## Share of Cd replaced by Zn and the mean nearest-neighbour distance of CdTe (wurtzite)

For CdTe (wurtzite), the share of Cd replaced by Zn is varied until the mean nearest-neighbour distance lies within 0.009 Å of 2.808 Å. The mean nearest-neighbour distance at each setting is calculated with PBEsol in the unnamed code. Runs are available only at 0, 12.5, 50, 75 and 100 %.

At 100 %, the starting point, the result is 2.625 Å. The first result, obtained at the outermost setting, is under the target. All remaining settings therefore lie in one direction, and the next run, with 75 %, gives 2.651 Å. The last step went the right way but not far enough, so the next run is at 50 %. It gives 2.673 Å. The change was in the right direction but too small. Going further, to 12.5 %, gives 2.752 Å. The step helped but did not suffice. At 0 %, further along, the result is 2.809 Å. This meets the target of 2.808 Å within the allowed deviation. No further runs are needed.